Cu3Ag3Sn2 (Pmm2): reaching a target lattice parameter b by varying the pressure

For Cu3Ag3Sn2 (Pmm2), the pressure is changed until the lattice parameter b comes to 5.78 Å, within 0.01 Å. Method: PBEsol. Program: VASP 6.6.1. Runs are available only at 0, 2.5, 5 and 10 GPa.

Starting at 0 GPa gives 5.80 Å. So far the value is too high. The search moves to 5 GPa because pressure usually shortens the lattice parameters. Result: 5.71 Å. The target lies between the results at 0 GPa and 5 GPa. So the next run is at 2.5 GPa, between them. It gives 5.75 Å. The search ends without a match. 0 GPa and 2.5 GPa are neighbours, and 5.78 Å falls between their results. Neither is close enough. Closest: 0 GPa at 5.80 Å. Linear interpolation puts the target near 1.0 GPa.

The table below gives every run described above, in order.

```
pressure (GPa),b (Å)
0,5.80
5,5.71
2.5,5.75
```